### Screening crystals of space group R-3m that contain oxygen for a target elastic constant C33

This search covers 11 crystals of space group R-3m that contain oxygen. The aim is an elastic constant C33 of 213 GPa, with a tolerance of 10 GPa, and the elastic constant C33 is computed with MACE-MPA-0 in MACE for one candidate at a time.

The table below lists the formation energy of each candidate, taken from earlier calculations.

| candidate | formation energy (eV/atom) |
|---|---|
| RbKCd2O3 | -0.8860 |
| RbKSn2O3 | -1.5562 |
| Li7AgO4 | -1.4450 |
| In2CO | 0.0252 |
| ZrGeO4 | -2.3116 |
| ZrNbO4 | -2.9338 |
| TiNbO4 | -2.6923 |
| Hf8B3NO4 | -1.8198 |
| Sc2AsO | -2.0256 |
| LiGaO2 | -2.1066 |
| HfNbO4 | -3.0451 |

A useful guide comes from earlier results for crystals of space group R-3m that contain oxygen: where the formation energy is higher, the elastic constant C33 is mostly lower.

Our first calculation was for HfNbO4. Its elastic constant C33 is 324 GPa. Too high. We therefore moved to a higher formation energy and took LiGaO2, with -2.1066 eV/atom. It yields 210 GPa. This crystal is the one we were looking for, so the search stops here.